### Searching among crystals that contain magnesium for a chosen minimum direct gap

The search covers 13 crystals that contain magnesium, with the goal of a minimum direct gap of 3.48 eV within 0.20 eV. One candidate at a time is calculated with HSE06@PBE, run in GPAW. The geometries of the crystals come from an earlier relaxation with r2SCAN.

The table below gives the known mean atomic mass of every candidate.

\begin{tabular}{lr}
\hline
candidate & mean atomic mass (u) \\
\hline
Mg2SiH2O5 (Imm2) & 15.87 \\
Mg3As2 (Pn-3m) & 44.55 \\
MgAg2C2O6 (R-3) & 32.73 \\
MgCdWGeO6 (R3) & 48.92 \\
MgZnSn4O10 (Amm2) & 45.28 \\
BaMgTe2O7 (Ama2) & 48.08 \\
KMgCO3F (P-6m2) & 20.34 \\
MgZn2CdTe2Se2 (Cmm2) & 85.08 \\
Mg2SiO4 (Pbam) & 20.10 \\
MgCdSeS (P3m1) & 61.94 \\
MgCd5SeS5 (P31m) & 68.80 \\
MgS (rock salt) & 28.18 \\
MgZnO2 (Pm) & 30.42 \\
\hline
\end{tabular}

In earlier results for crystals that contain magnesium, candidates with a higher mean atomic mass have mostly had a smaller minimum direct gap. This is used here to narrow the choice.

1. The first calculation, for Mg3As2, yields a minimum direct gap of 1.52 eV.
2. The result lies below the target, so the next choice is Mg2SiO4, with a lower mean atomic mass of 20.10 u. This gives 6.58 eV.
3. A straight line through the last two results puts the target at a mean atomic mass of about 35.08 u. Of the crystals left, MgAg2C2O6 comes nearest (32.73 u), and it gives 3.51 eV.

This crystal meets the requirement, and the search is complete after three runs.